### The minimum optical phonon frequency of SrCl2 (fluorite) as a function of the biaxial strain in the (001) plane

Which biaxial strain in the (001) plane brings the minimum optical phonon frequency of SrCl2 (fluorite) to 149.4 cm⁻¹, within 1.0 cm⁻¹, was established by successive PBEsol calculations with VASP 6.6.1. Calculations are available only at -4.5, -3, -1.5 and 0 %, so the search is confined to these settings.

The search begins at 0 %, where the value is 141.3 cm⁻¹.

With the first run placed at one end of the range of settings and its result too low, the remaining candidates all lay on one side, and the following run, at -1.5 %, gave 148.9 cm⁻¹. That result falls within the tolerance, which brought the search to an end.